**Searching among crystals of space group Imm2 that contain carbon for a given formation energy**

Which of 12 crystals of space group Imm2 that contain carbon has a formation energy of 0.2516 eV/atom, to within 0.0400 eV/atom? The formation energy is calculated with MACE-MPA-0 in MACE, one candidate at a time.

The following table lists the volume per atom of the candidates, as found in earlier calculations.

```
candidate   volume per atom (Å³)
ZrSi2SnC2                 15.698
VSi4SnC4                  12.948
Ti3Nb2C2N3                10.325
HfTa2V2C5                 10.641
Nb2CrCN2                  10.323
Si4Ge4PbC                 20.971
NbSi4C5                   11.233
TiTaNbC3                  10.907
TaVWC3                    10.276
Ta3VWC5                   10.680
TiSi2SnC2                 14.924
Si4Ge4SnC                 20.400
```

We are guided by earlier results for crystals of space group Imm2 that contain carbon: within this group, a larger volume per atom mostly goes with a higher formation energy. Take TiSi2SnC2 first. Its calculated formation energy is 0.1369 eV/atom. Too low, so a larger volume per atom is wanted. We take ZrSi2SnC2 (15.698 Å³), which yields 0.1018 eV/atom. The value for ZrSi2SnC2 lies further from the target than before. The volume per atom is evidently not all that counts, and we proceed. To bring the value up, we move to Si4Ge4SnC, whose volume per atom of 20.400 Å³ is larger. Its result is 0.1984 eV/atom. The target has not been reached, and so the next choice is Si4Ge4PbC, with a larger volume per atom (20.971 Å³). This gives 0.2692 eV/atom. That matches the target of 0.2516 eV/atom, so this crystal is the one sought.